This search finds the strain along [010] under uniaxial stress for which AlGa5N6 (Cm) reaches a band gap of 1.99 eV, with a tolerance of 0.01 eV. Runs use PBE in VASP. Runs are possible only at -3.6, -2.4, -1.2 and 0 %.

Run 1 is at 0 %: 2.06 eV. The first run already used a setting at the end of the range, and its value came out too high. That leaves only the settings on one side of it, so the next run uses -2.4 %. It gives 1.99 eV. That meets the target within the tolerance. The search stops here after two runs.